The task is to find a crystal with a band gap of 2.013 eV among 13 crystals that contain aluminium. A result within 0.080 eV counts. We run PBEsol in CP2K, one candidate at a time. Before these calculations, each structure was relaxed with PBE. The table below lists the mean atomic mass of each candidate. These values are already known.

```
candidate	structure	mean atomic mass (u)
Zr10Al3Sb3	P-62m	85
K2NaAlAsP	Ima2	39
GaAlAs2	P3m1	62
Al6GaAs7	R3m	54
Al5CuMo2	P4/mmm	49
Y2Al3BN6	P3m1	29
ScAlB2N4	P-42m	19
Al4CuRh	I422	46
AlW	Cmmm	105
MnAlFeSb	P2_1	65
GaAlN2	Pca2_1	31
NbAl5CuW	P4/mmm	59
LaAlO3	P3m1	43
```

Among crystals that contain aluminium, a higher mean atomic mass mostly goes with a smaller band gap. This guides our choice.

The first candidate is Al4CuRh. Its band gap comes out at 0.000 eV. Since the value is too low, a crystal with a lower mean atomic mass is chosen next. This is Y2Al3BN6, with 29 u, and it gives 1.151 eV. To bring the value up, the next candidate has a lower mean atomic mass: ScAlB2N4 (19 u). The result is 2.009 eV. So this is the crystal that matches the target of 2.013 eV. The search ends.